Searching among crystals of four elements for a crystal with a given Debye temperature

Question: which of these 9 crystals of four elements reaches a Debye temperature of 220.16 K, within 10.00 K? I answer it by calculating candidates one by one with PET-MAD-S 1.6 in UPET. I start from the volumes per atom found in earlier calculations, listed here for each candidate.

```
candidate   structure  volume per atom (Å³)
Cs2BiSbTe4       C2/m                  40.8
GaIn3Sb3P         R3m                  30.9
Nb3AgPtW3        Pmmm                  16.7
GaBSbN         Pmn2_1                  14.8
BeCuSn2As4        I-4                  23.0
ZrHfCN           P3m1                  12.4
KSr2AsI2        P-6m2                  38.1
Cd2HgTeS2        P3m1                  28.7
Al2Ga2SbP3       Amm2                  22.4
```

Among crystals of four elements, a larger volume per atom has mostly gone with a lower Debye temperature in earlier results, and this guides my choice. I begin with ZrHfCN and get a Debye temperature of 537.88 K. Too high. I move to a larger volume per atom and choose KSr2AsI2 (38.1 Å³), which gives 167.17 K. The value is too low, so the next candidate is GaIn3Sb3P, with a smaller volume per atom of 30.9 Å³. It yields 220.04 K. This is the crystal I was looking for, found after three runs.